Let's find a crystal among 13 crystals of three elements whose lattice thermal conductivity at 300 K is 39.58 W/(m K), within 2.00 W/(m K). We run UPET with PET-OMat-S on one candidate at a time.

Here is the Debye temperature for each candidate, known from earlier calculations:

```
candidate,structure,elastic Debye temperature (K)
CsMg4P3,P4/mmm,298.47
In6Sb5P,Pmm2,197.17
YNiBi,half-Heusler,283.89
Al3Sb2P,Imm2,331.70
LuNiSb,half-Heusler,320.05
GaInP2,P3m1,338.52
LaAlO3,R-3c,628.00
MgGeN2,R-3m,788.61
ZnGeN2,I-42d,584.43
In2Se2S,Imm2,172.63
Ga2InP3,I-4m2,360.94
GaIn2Bi3,I-4m2,147.33
Cd4SeS3,P-43m,211.95
```

We can use a trend from earlier results: among crystals of three elements, the Debye temperature and the lattice thermal conductivity at 300 K mostly rise together. So when the lattice thermal conductivity at 300 K should be higher, we pick a candidate whose Debye temperature is higher.

1. Our first choice is GaIn2Bi3, and we get 4.16 W/(m K).
2. As the result falls short of the target, ZnGeN2, with a higher Debye temperature of 584.43 K, is calculated next and gives 46.74 W/(m K).
3. The result exceeds the target. The next choice, GaInP2, has a lower Debye temperature of 338.52 K and gives 40.20 W/(m K).

So this crystal is the one we wanted, and we are done.